Selection from crystals of space group P-3m1 by density

Using SIESTA 5.4.2 with revPBE, the density was computed candidate by candidate to find which of 9 crystals of space group P-3m1 comes to 7.17 g/cm³ within 0.20 g/cm³. For each candidate, the known mean atomic mass is given in the following table.

<table>
<tr><th>candidate</th><th>mean atomic mass (u)</th></tr>
<tr><td>CoCu2</td><td>62.01</td></tr>
<tr><td>Al2Ru</td><td>51.68</td></tr>
<tr><td>CuAu2Pt3Sn6</td><td>146.25</td></tr>
<tr><td>Al3Ni2</td><td>39.67</td></tr>
<tr><td>Si2C</td><td>22.73</td></tr>
<tr><td>Ba3Hf2SnO9</td><td>68.78</td></tr>
<tr><td>Si2Ge</td><td>42.93</td></tr>
<tr><td>Ni7IrSi4</td><td>59.62</td></tr>
<tr><td>AlMoN2</td><td>37.74</td></tr>
</table>

For crystals of space group P-3m1, earlier results indicate that the density is mostly higher where the mean atomic mass is higher. This relation was used to choose candidates.

The search opens with Ni7IrSi4, whose density comes out at 8.52 g/cm³. Too high. A crystal with a lower mean atomic mass is chosen, Si2Ge (42.93 u), and gives 3.22 g/cm³. A straight line through the last two results puts the target at a mean atomic mass of about 55.37 u. Of the remaining candidates, Al2Ru comes nearest (51.68 u) and gives 5.65 g/cm³. Based on the results so far and the rule guiding the search, the sought crystal should have a mean atomic mass between 51.68 u and 59.62 u. None of the untried candidates falls in this interval, so the search ended without a match after three runs. The closest result was that of Ni7IrSi4, at 8.52 g/cm³.